Tuning of WMoSe2S2 (P-6m2) toward a target minimum direct gap by means of the strain along [1-100] under uniaxial stress

For WMoSe2S2 (P-6m2), the strain along [1-100] under uniaxial stress is sought at which a minimum direct gap of 0.67 eV is obtained, with a tolerance of 0.01 eV. All runs were carried out with PBE+D3(BJ) in VASP. The set of settings for which runs are possible is limited to -1, -0.5, 0, +0.5 and +1 %.

Starting at -1 %, the calculation yields 0.75 eV. With the first run placed at the extreme setting and its value too high, all remaining candidates lay on one side. Of these, 0 % was calculated next and yielded 0.70 eV. A linear estimate from the last two runs places the target at about +0.60 %. The calculation is therefore performed at +0.5 %, the closest available setting, and yields 0.67 eV. This is within the tolerance of the target, 0.67 eV, and the search was ended after three runs.